# Crystals of space group P4/mmm screened for mean nearest-neighbour distance

The target is a mean nearest-neighbour distance of 2.41 Å, within 0.04 Å. The candidates are 10 crystals of space group P4/mmm. They are calculated one after the other with PBEsol in VASP 6.6.1.

The mean atomic mass is known for every candidate. It is given below:

| candidate | mean atomic mass (u) |
|---|---|
| KCu4S3 | 48.7 |
| La6ZnGeC2 | 99.5 |
| Nd2Ti2SeO5 | 54.3 |
| LaNbC2 | 64.0 |
| K2BrF | 44.3 |
| CdHg2SnTe4 | 142.8 |
| NbGaNi2 | 70.0 |
| Ca2NbFeO6 | 32.5 |
| KSn2PCl6 | 52.0 |
| LiNiH2 | 16.9 |

For crystals of space group P4/mmm, mean atomic mass and mean nearest-neighbour distance mostly rise together in earlier results. A higher mean atomic mass thus points to a larger mean nearest-neighbour distance. This rule is limited to crystals of space group P4/mmm. The search begins with La6ZnGeC2. The result is 2.75 Å. Above target. We move to a lower mean atomic mass and calculate NbGaNi2, at 70.0 u. This gives 2.52 Å. A linear estimate from the last two results points to a mean atomic mass of about 55.9 u. The closest candidate left is Nd2Ti2SeO5, with 54.3 u. Its result is 2.16 Å. A straight line through the last two results puts the target at a mean atomic mass of about 65.2 u. Of the remaining candidates, LaNbC2 comes nearest, at 64.0 u. It gives 2.43 Å. Its result lies within the tolerance of the target value, 2.41 Å. This crystal is the one sought.